**How the biaxial strain in the (11-20) plane can be chosen to give LaGa2 (P6/mmm) a required Fermi velocity**

We wish to determine the biaxial strain in the (11-20) plane that brings the Fermi velocity of LaGa2 (P6/mmm) to 4.394 ×10⁵ m/s, to within 0.010 ×10⁵ m/s. The calculations are made in GPAW with PBEsol. In the present case, a calculation can be run at -3.6, -2.4, -1.2 and 0 % only.

To begin with, we try 0 %, and the result is 4.471 ×10⁵ m/s. Since the first run sat at the edge of the available settings and its value was too high, the remaining settings all lie on one side. Of these, −1.2 % is tried next and gives 4.397 ×10⁵ m/s. Since this value is close enough to the target of 4.394 ×10⁵ m/s, the search is complete. It took two runs.